Problem: find the strain along [111] under uniaxial stress for which the transverse strain of C (diamond) equals 0.06 % within a tolerance of 0.01 %. Calculations use PBEsol in Quantum ESPRESSO 7.5. Consider only -2.4, -1.2, +1.2 and +2.4 %, since runs at any other setting are not possible here.

At +1.2 %, the calculation yields -0.06 %. The value so far is too low. Since a crystal that is stretched in one direction usually shrinks across it, the next setting is -1.2 %. It gives 0.06 %. The result is within the tolerance of the target value, so no further run is needed. The search took two runs.